# Selection of a crystal by mean nearest-neighbour distance from crystals that contain tin

We sought, among 13 crystals that contain tin, a crystal with a mean nearest-neighbour distance of 2.1995 Å to within 0.0400 Å. Candidates were calculated one after another with SevenNet-l3i5 using SevenNet.

The candidates and their previously known mean atomic mass are as follows.

```
candidate    structure  mean atomic mass (u)
Mg2Ti3SnO10         Cm                  29.4
Ba3Ru2SnO9        Cmmm                  58.5
ZnSnO3             R3c                  46.4
Ta3Nb3HgSn          R3                 142.6
CuAuSn2           Pnnm                 124.5
MgSnO2          P4_2mc                  43.8
Zr10AlIn6Sn      P-31m                  97.0
KLaSn2O6        P4/mmm                  51.1
SnSb         rock salt                 120.2
AuSn4             Ccce                 134.4
MgZn8SnO10         P-4                  41.3
Mg2SiSnN4          I-4                  31.4
MoSnH2O6           R-3                  31.3
```

Among crystals that contain tin, a higher mean atomic mass has mostly been found together with a larger mean nearest-neighbour distance in earlier results, and the selection of candidates was guided accordingly.

The search started with CuAuSn2, whose mean nearest-neighbour distance comes out as 2.7292 Å. With the value above the target, the search moved to Zr10AlIn6Sn, a crystal with a lower mean atomic mass (97.0 u), which gives 2.9466 Å. The outcome for Zr10AlIn6Sn does not follow the rule of thumb, suggesting that the mean atomic mass accounts for only part of the variation. To lower the result, we selected a crystal with a lower mean atomic mass: MoSnH2O6, at 31.3 u. Its calculation yields 1.5741 Å. Linear estimation from the two most recent results points to a mean atomic mass of about 61.2 u. Among the remaining crystals, Ba3Ru2SnO9, with 58.5 u, is closest and gave 2.2110 Å. This agrees with the target of 2.1995 Å within the tolerance, so this crystal is the one sought, identified after four runs.